A worked search: the energy above the bulk of sheets that contain antimony

Which of 13 sheets that contain antimony had an energy above the bulk of 0.54 J/m², within 0.01 J/m²? To find out, we calculated the energy above the bulk of one candidate at a time, using PET-OMAD-S+D3(BJ) in UPET 0.3.1. For each candidate, the layer spacing was available from earlier calculations, and we gathered these values into the table below.

| candidate | form | layer spacing (Å) |
|---|---|---|
| YBi2SbS6 | 2 layers | 8.8736 |
| Bi3SbTe6 | 2 layers | 9.8773 |
| BiSb3Te6 | 2 layers | 9.8024 |
| ScSbTeSe2 | 3 layers | 9.4394 |
| BiSb5Te9 | 2 layers | 9.7934 |
| Sb2TeSe2 | 2 layers | 9.4260 |
| Sb4Te3S3 | 2 layers | 9.5071 |
| Sb4SeS5 | 2 layers | 8.9493 |
| BiSbTe2S | 3 layers | 9.5276 |
| BiSb3Te2Se4 | 2 layers | 9.3629 |
| BiSb3Te3Se3 | 2 layers | 9.5149 |
| BiSbS3 | 3 layers | 8.8994 |
| Bi2Sb4Te9 | 2 layers | 9.8149 |

Our choice was guided by earlier results for sheets that contain antimony. In those, a larger layer spacing had mostly come with a higher energy above the bulk.

1. The search started with BiSb5Te9. The calculation gave 0.80 J/m².
2. This was too high, so next we chose a crystal with a smaller layer spacing: Sb4SeS5, whose layer spacing is 8.9493 Å. It gave 0.60 J/m².
3. We were above the target. Following the rule of thumb, we tried YBi2SbS6, whose layer spacing of 8.8736 Å is smaller. The result was 0.53 J/m².

This was the crystal we had been looking for, so the search stopped here.